Using optB86b-vdW in VASP, we seek the biaxial strain in its plane for which the band gap of ZrSeS (single layer) comes to 0.88 eV, allowing a tolerance of 0.01 eV. Runs were possible at 0, +0.5, +1 and +2 % and at no other settings, which limits the question to these points.

A first calculation at 0 % gives 0.64 eV. With the first run at a limit of the range and its value too low, the search could move in one direction only. It turned next to +0.5 %, and the result was 0.71 eV. The straight line through the two latest points crosses the target at about +1.71 %, and the nearest available setting, +2 %, yields 0.88 eV. That is close enough to the target of 0.88 eV, and the search is complete after three runs.